# Volume per atom of Co7Cu (P4/mmm) as a function of biaxial strain in the (001) plane

Search over biaxial strain in the (001) plane for Co7Cu (P4/mmm). Target volume per atom: 10.89 Å³ ± 0.01 Å³. Method MACE-MPA-0, program MACE. Runs are possible only at -1.5, -1, -0.5 and 0 %.

Starting at 0 %: 11.04 Å³. As stretching a crystal usually gives it more volume, a value that is too high calls for a step toward −0.5 %. That run gives 10.99 Å³. Straight-line estimate: −1.50 %. Next run at −1.5 %, the nearest available, returns 10.89 Å³. This is within tolerance of the target, so the search ends.